On the choice of share of Ga replaced by In for a specified density in AlGa2SbAs2 (P3m1)

The target is a density of 4.92 g/cm³ for AlGa2SbAs2 (P3m1), with a tolerance of 0.01 g/cm³. The share of Ga replaced by In is varied between runs, each calculated with PET-OMAD-S in UPET. At settings other than 0, 16.7, 66.7, 83.3 and 100 %, no runs could be done.

Starting at 83.3 %, one obtains 5.12 g/cm³. This value is too high. Since a single run does not indicate in which direction to proceed, a second run is made at 66.7 %. It gives 5.09 g/cm³. The direction was correct, the step too small. Continuing to 16.7 % gives 4.97 g/cm³. The change was in the right direction but insufficient, so the setting is moved further to 0 %. This gives 4.92 g/cm³. With this value the tolerance is met, and the search is complete.

All runs of this section are collected in the following table in chronological order.

| share replaced (%) | density (g/cm³) |
|---|---|
| 83.3 | 5.12 |
| 66.7 | 5.09 |
| 16.7 | 4.97 |
| 0 | 4.92 |